Using LAK in VASP 6.6.1, we searched for the biaxial strain in the (0001) plane at which the density of SiC (wurtzite) equalled 3.24 g/cm³ within 0.01 g/cm³. The available settings were -1.5, -0.75, 0, +0.75 and +1.5 %, and no calculations were made between or beyond them.

A first run was made at 0 %. It gave 3.20 g/cm³. The result so far was too low. Since stretching a crystal usually lowers its density, the next run used -1.5 %, which gave 3.29 g/cm³. From the last two runs, a linear estimate put the target at about -0.67 %. The nearest setting we could use was -0.75 %. It gave 3.24 g/cm³. This was within the tolerance of the target, and the search ended after three runs.